Target: a minimum direct gap of 3.885 eV for SiC (wurtzite), to within 0.020 eV, by varying the biaxial strain in the (0001) plane. Calculations were done with revPBE+D3(BJ) in Quantum ESPRESSO. The crystal structures had been relaxed beforehand with PBEsol. Calculations can only be run at the following settings: -0.8, 0, +0.8 and +1.6 %.

A first calculation at 0 % yields 4.026 eV. The value lies above the target, so a second point at +1.6 % was calculated to fix the direction. It gives 3.817 eV.

Linearly, the target should lie near +1.08 %. The closest setting available is +0.8 %, and it gives 3.922 eV. Neither +0.8 % nor +1.6 % gets within the tolerance of the target, although 3.885 eV lies between their results and the two settings are neighbours. The nearer is +0.8 %, giving 3.922 eV. Interpolating linearly gives about +1.08 %.